## The mean nearest-neighbour distance of YGaN2 (P3m1) as a function of the biaxial strain in the (0001) plane

Using UPET with PET-OMat-S, we search for the biaxial strain in the (0001) plane at which the mean nearest-neighbour distance of YGaN2 (P3m1) comes to 2.0399 Å within 0.0010 Å. The choice is restricted to the settings -2.4, -1.2, 0, +1.2 and +2.4 %, since runs are possible at these values only.

A first calculation at -2.4 % yields 2.0351 Å. So far the value is too low. Since stretching a crystal usually moves its atoms apart, the next run moves to the side that this points to, with 0 %, and gives 2.0455 Å. From a linear estimate based on the last two runs, the target lies at about -1.3 %. Running at -1.2 %, the nearest available setting, yields 2.0404 Å. That meets the target: at -1.2 %, the result is 2.0404 Å, after three runs in total.